The question for MoS2 (P6_3/mmc) is which number of layers puts its electron affinity at 4.459 eV, allowing 0.010 eV either way. We find out with LDA calculations in GPAW. Calculations were possible only at 1, 2, 3 and 4 layers.

We start at 4 layers, which gives 4.608 eV. With the first run at an extreme setting and its value too high, every remaining setting lies on one side of it. Of these, we take 3 layers next, and it gives 4.554 eV. The direction was right, the step too small. At 2 layers, further on, the result is 4.462 eV. Since the result now agrees with the target within the tolerance, no further runs are needed.

The runs discussed so far are summarised below in the order in which they were performed.

```
layers	electron affinity (eV)
4	4.608
3	4.554
2	4.462
```